Search over 9 films with (11-20) faces for an electron affinity of 1.0 eV, within 0.1 eV. One r2SCAN calculation per candidate, run in VASP. The crystal structures had been relaxed with PBE before these calculations.

Known band gaps of the candidates, from earlier calculations:

```
candidate          crystal structure    film  band gap (eV)
Cd2TeSe(11-20)                  P3m1   4.5 Å           2.52
Sr2H3I(11-20)                  P-3m1   6.4 Å           3.18
Pb3Se2S(11-20)                 P-3m1   4.3 Å           1.93
Al2CS(11-20)                     R3m   5.2 Å           0.30
Ga2InSb2As(11-20)               P3m1   8.8 Å           0.99
B2PN(11-20)                      R3m   8.7 Å           0.56
BaCeO2F2(11-20)                  R3m   4.1 Å           2.37
AlInAsP(11-20)                   R3m  10.3 Å           1.20
Sn3Te2Se(11-20)                P-3m1   4.5 Å           1.19
```

In earlier results for films with (11-20) faces, band gap and electron affinity mostly move in opposite directions: a larger band gap goes with a smaller electron affinity. The next candidate is chosen on that basis.

First candidate: Ga2InSb2As(11-20), electron affinity 3.9 eV. Too high. Sr2H3I(11-20), whose band gap is 3.18 eV, is larger in band gap and gives 0.9 eV. The result is close enough to 1.0 eV, and the search ends with this crystal.